### Looking through crystals that contain selenium for the right effective electron mass

The aim here is to find, among 13 crystals that contain selenium, one with an effective electron mass of 0.38 mₑ to within 0.01 mₑ. Each candidate gets its own optB88-vdW calculation in CP2K 2026.2, one after the other. All geometries come from an earlier relaxation with PBEsol.

The table below collects the minimum direct gap of each candidate, taken from earlier calculations.

| candidate | minimum direct gap (eV) |
|---|---|
| MgCd3Se3S (R3m) | 0.869 |
| Mg2Cd4Te3Se3 (P3m1) | 0.542 |
| La2SeO2 (P-3m1) | 2.779 |
| Zn5SeS4 (R3m) | 1.584 |
| Hf4SeS7 (R3m) | 0.492 |
| ZnCd4Se3S2 (Imm2) | 0.765 |
| Mg2Zn3Se2S3 (R3m) | 1.851 |
| ZrPbSeO2 (P4/mmm) | 1.145 |
| Mg3Cd5SeS7 (P3m1) | 1.170 |
| Cd10Se9S (Cm) | 0.551 |
| Rb4ZrSe4 (P-43m) | 2.635 |
| Zn4Te3Se (P-43m) | 1.044 |
| Rb4HfSe4 (P-43m) | 2.519 |

Among crystals that contain selenium, a larger minimum direct gap has mostly gone with a larger effective electron mass in earlier results, so that is our guide here.

The first candidate is Mg2Zn3Se2S3, and it gives 0.17 mₑ. Since we fell short, the next candidate is La2SeO2, whose minimum direct gap is larger at 2.779 eV. It comes out at 0.68 mₑ. Too high. Going to a smaller minimum direct gap, we tried Rb4HfSe4 (2.519 eV) and got 0.38 mₑ. This crystal meets the target of 0.38 mₑ, which completes the search.